Among 11 crystals that contain nickel, one with a Young's modulus of 178.51 GPa within 1.00 GPa is sought. Candidates are calculated one after the other with EAM using LAMMPS 22 Jul 2025.

Values of the volume per atom, obtained in earlier calculations, are available for all candidates and are given below.

```json
[
  {"candidate": "Ni5Ag2", "structure": "C2/m", "volume per atom (Å³)": 13.196},
  {"candidate": "CoNiPt2", "structure": "I4/mmm", "volume per atom (Å³)": 12.751},
  {"candidate": "CoNiPdPt", "structure": "Cmmm", "volume per atom (Å³)": 12.899},
  {"candidate": "FeCoNi2Pd2Pt2", "structure": "Pmmm", "volume per atom (Å³)": 12.864},
  {"candidate": "FeCoNi2Pt4", "structure": "Pmmm", "volume per atom (Å³)": 12.732},
  {"candidate": "FeCoNi8PdPt", "structure": "Pm", "volume per atom (Å³)": 11.514},
  {"candidate": "Fe3Ni2Pt", "structure": "P3m1", "volume per atom (Å³)": 11.481},
  {"candidate": "FeCoNiCu", "structure": "Pmm2", "volume per atom (Å³)": 11.416},
  {"candidate": "Fe3Ni4Pd2Pt3", "structure": "Pmm2", "volume per atom (Å³)": 12.559},
  {"candidate": "Co4NiCu2Pt", "structure": "P2/m", "volume per atom (Å³)": 11.547},
  {"candidate": "Fe3Ni8Pt", "structure": "C2/m", "volume per atom (Å³)": 11.194}
]
```

Earlier results for crystals that contain nickel show that those with a larger volume per atom mostly have a lower Young's modulus. This tendency guides the choice of candidates here.

The first candidate is FeCoNi2Pt4, with a Young's modulus of 159.73 GPa. To raise the result, a candidate with a smaller volume per atom is selected, namely Fe3Ni4Pd2Pt3 (12.559 Å³). It yields 145.59 GPa. This departs from the rule of thumb: the result for Fe3Ni4Pd2Pt3 lies further from the target, so factors other than the volume per atom must also play a part. Since the result falls short of the target, the next candidate is chosen with a smaller volume per atom. This is Fe3Ni2Pt, with a volume per atom of 11.481 Å³, and its calculation yields 173.97 GPa. Drawing a straight line through the two most recent results, the target corresponds to a volume per atom of roughly 11.309 Å³. Among the candidates left, FeCoNiCu, with 11.416 Å³, lies closest, and its calculation gives 145.94 GPa. The result for FeCoNiCu moved away from the target, contrary to the rule of thumb, which shows that the volume per atom is not the only factor. Since the result falls short of the target, the next candidate is chosen with a smaller volume per atom. This is Fe3Ni8Pt, with a volume per atom of 11.194 Å³, and its calculation yields 177.85 GPa. The deviation from the target lies within the tolerance. This crystal is accordingly the one sought, found after five runs.